## Tuning the minimum direct gap of ZnCO3 (R-3c) through the biaxial strain in the (10-10) plane

We look for the biaxial strain in the (10-10) plane that brings the minimum direct gap of ZnCO3 (R-3c) to 6.675 eV (tolerance 0.010 eV), calculating with HSE06@PBE in GPAW. Relaxation of the structures was done separately, with PBE. Keep in mind that runs are restricted to -3, -2, -1 and 0 %.

Run one is at 0 % and yields 6.573 eV. Too low on the first run, at the edge of the range. Only one direction is left to search. With -2 %, the result is 6.732 eV.

A linear estimate from the last two points puts the target near -1.3 %. We run the closest available setting, -1 %, and get 6.669 eV. That matches 6.675 eV within the tolerance, so no more runs are needed.

For reference, the full set of runs in the order they were done:

```
strain (%)  minimum direct gap (eV)
0                             6.573
-2                            6.732
-1                            6.669
```